**Selecting from crystals that contain phosphorus by elastic constant C44**

The task was to identify, among 12 crystals that contain phosphorus, a crystal with an elastic constant C44 of 23.7 GPa ± 0.9 GPa. I calculated candidates one by one using SevenNet-0 in SevenNet.

The table below gives the formation energy of each candidate, taken from earlier calculations.

| candidate | formation energy (eV/atom) |
|---|---|
| Ga2SbP (P-4m2) | −0.2281 |
| BaCo2AsP (I4mm) | −0.7793 |
| CoNiAsP (P-3m1) | −0.4233 |
| AlInAsP (P3m1) | −0.3703 |
| Co2P (antifluorite) | −0.5727 |
| Ga5AsP4 (I-4m2) | −0.4095 |
| CaAgP (P-62m) | −0.7563 |
| In2SbP (P4/mmm) | 0.0814 |
| GaIn2As2P (I-4m2) | −0.2592 |
| CdGeP2 (I-42d) | −0.1148 |
| Li2Zn2PN (R3m) | −0.3165 |
| In4As3P (P3m1) | −0.2200 |

To choose among the candidates, I rely on earlier results for crystals that contain phosphorus, which show that those with a higher formation energy mostly have a lower elastic constant C44. I began with In2SbP, whose elastic constant C44 I calculated as 18.7 GPa. Since the value falls short of the target, I took In4As3P, whose formation energy is lower at −0.2200 eV/atom. The result was 16.6 GPa. For In4As3P the value moved the wrong way, so the formation energy is only a rough guide. The search continued. Since the value falls short of the target, I took AlInAsP, whose formation energy is lower at −0.3703 eV/atom. The result was 24.1 GPa. With this result inside the tolerance, I have found the crystal, after three runs.